Calculations with PBEsol in SIESTA are used to determine the biaxial strain in the (0001) plane at which the net spin moment per atom of MnRuAs (P-62m) equals 1.333 μB, within a tolerance of 0.006 μB. The setup permits calculations at -3, -1.5, 0, +1.5 and +3 %, and no other values can be chosen.

The first run, at +3 %, gives 1.355 μB.

An initial value above the target, obtained at the limit of the range, left settings on only one side to try. Next was 0 %: 1.305 μB.

The last two runs suggest, by a linear estimate, a setting of about +1.7 %. The closest one available is +1.5 %, and it yields 1.333 μB.

The result falls within the tolerance, and the search stops after three runs.